Calculations with LDA in SIESTA are used to find the share of Si replaced by Ge at which Mg2Si (antifluorite) attains a lattice parameter a of 6.3204 Å, to within 0.0010 Å. Runs can be carried out at 0, 25, 50, 75 and 100 %, and at no other setting.

At 100 %, the initial run gives 6.3274 Å. The value from the first run, made at the end of the available range, is too high. The search accordingly moves to the settings that remain on one side, beginning with 50 %, which gives 6.3134 Å.

A linear estimate from the last two results places the target near 75 %. The closest setting available, 75 %, yields 6.3201 Å. With the result inside the tolerance, the search is complete after three runs.